Ca2WN2 (C2/m): biaxial strain in the (100) plane required for a given mean nearest-neighbour distance

We look for the biaxial strain in the (100) plane at which Ca2WN2 (C2/m) has a mean nearest-neighbour distance of 2.1289 Å, within 0.0007 Å. The runs use PBE in VASP. Admissible settings: -1.5, 0, +1.5 and +3 %. No intermediate values can be computed.

First run: 0 %, result 2.1248 Å. The last result is too low, and stretching a crystal usually moves its atoms apart. Accordingly, +1.5 % is tried next. It yields 2.1294 Å. The deviation from the target 2.1289 Å is within the tolerance. The search ends here.